Finding the biaxial strain in the (001) plane that gives LaYAl2O6 (I-42m) a set minimum direct gap

Which biaxial strain in the (001) plane gives LaYAl2O6 (I-42m) a minimum direct gap of 3.77 eV, within 0.01 eV? Runs with PBEsol in Quantum ESPRESSO settle it. Only -0.8, 0, +0.8 and +1.6 % are available as settings for the runs.

We start at 0 % and obtain 3.63 eV.
That is too low, and one run does not show which way to go, so a second run follows at -0.8 %: 3.55 eV.
A linear estimate based on the last two runs gives about +1.40 %. The closest setting available is +1.6 %, with 3.77 eV.
That meets the target 3.77 eV within the tolerance. Search complete after three runs.